The question is at which strain along [001] under uniaxial stress the uniaxial stress of Al2CoCu (P4/mmm) reaches 1.07 GPa, within 0.20 GPa. Calculations with PBE in VASP 6.6.1 answer it. Only the settings -3, -1.5, +1.5 and +3 % are available for runs.

The first run, at +3 %, gives 2.08 GPa. It is known that more stretching needs more tensile stress. The value reached so far is too high. The next run therefore uses +1.5 %. Its result is 0.98 GPa. This lies within the tolerance, and the search ends. A value of exactly 1.07 GPa is expected near +1.62 %, by interpolation between the runs.